Using PET-OMat-S in UPET 0.3.1, we calculate the maximum zone-centre phonon frequency without LO shift of 11 crystals that contain strontium one by one until one reaches 184.8 cm⁻¹, within 30.0 cm⁻¹.

Each candidate's mean atomic mass is known from the start and appears in the following table.

```
candidate              mean atomic mass (u)
BaSrGe (half-Heusler)                  99.2
SrCu2S2 (I4/mmm)                       55.8
Sr2ZrNbO6 (P4/mmm)                     45.5
Sr3VMnO8 (R3m)                         38.2
SrP2C (R-3m)                           40.4
SrCrFeAsO6 (R3)                        36.6
Sr2TiCrO6 (P4/mmm)                     37.1
CsSrAl7Ge (P4mm)                       48.2
BaSrAl7Ge (P4mm)                       48.6
Ba3Sr3Sn2S2 (P-4m2)                    97.6
SrRh2 (cubic Laves)                    97.8
```

To choose among the candidates, we use what earlier results for crystals that contain strontium show: a higher mean atomic mass mostly comes with a lower maximum zone-centre phonon frequency without LO shift. For SrCu2S2, the first candidate, the calculated maximum zone-centre phonon frequency without LO shift is 294.9 cm⁻¹. Because this is too high, we try Ba3Sr3Sn2S2, which has a higher mean atomic mass (97.6 u), and obtain 279.2 cm⁻¹. Since the result lies above the target, we turn to a crystal with a higher mean atomic mass. This is BaSrGe, at 99.2 u, and it gives 106.0 cm⁻¹. Because this is too low, we try SrRh2, which has a lower mean atomic mass (97.8 u), and obtain 200.3 cm⁻¹. This is close enough to 184.8 cm⁻¹, so this crystal is the answer to the search.